### Which pressure gives Cu2ClF (P4/mmm) the lattice parameter c we want

The question here is at which pressure the lattice parameter c of Cu2ClF (P4/mmm) reaches 4.4560 Å, within 0.0010 Å. We answer it with PBEsol calculations in Quantum ESPRESSO. The available settings are 0, 2, 4 and 8 GPa, and no others can be run.

Starting at 0 GPa, we get 4.4585 Å. The value so far is too high. Since pressure usually shortens the lattice parameters, the next setting to try is 4 GPa, and it gives 4.4487 Å.

Since the target falls between 0 GPa and 4 GPa, the next run is at 2 GPa, in between. The result is 4.4555 Å. That lands within the tolerance, so we are done after three runs.

Here are all the runs described above, in the order we did them:

\begin{tabular}{lr}
\hline
pressure (GPa) & c (Å) \\
\hline
0 & 4.4585 \\
4 & 4.4487 \\
2 & 4.4555 \\
\hline
\end{tabular}